Of 10 crystals that contain lead, we looked for one with a minimum direct gap of 4.11 eV to within 0.09 eV, calculating the minimum direct gap with HSE06@PBE in GPAW for one candidate at a time. The structures had been relaxed beforehand with PBEsol. The table gives the mean atomic mass of each candidate, known in advance.

```
candidate             mean atomic mass (u)
PbCO3 (Pnma)                            53
HfSnPb2O6 (P4/m)                        81
Ba2ZrPbO6 (Fm-3m)                       67
Cd3Pb5O8 (Imm2)                         94
HfPbSO2 (Pmm2)                          90
PbZrO3 (Pnma)                           69
PbSe (zinc blende)                     143
Cs2Pb2Br3Cl3 (R-3m)                    103
ZrHfSn2Pb4O12 (Amm2)                    76
HfSn2Pb3O9 (P4/mmm)                     79
```

The choice was guided by earlier results for crystals that contain lead: a higher mean atomic mass mostly went with a smaller minimum direct gap.

The minimum direct gap of Cs2Pb2Br3Cl3, the first candidate, was 2.25 eV.

This was too low, so the next candidate had a lower mean atomic mass: PbCO3, at 53 u. It gave 4.63 eV.

From a straight line through the two latest results, the target lay near a mean atomic mass of 64 u. We took Ba2ZrPbO6, at 67 u, and obtained 4.11 eV.

This crystal was the one sought, which ended the search.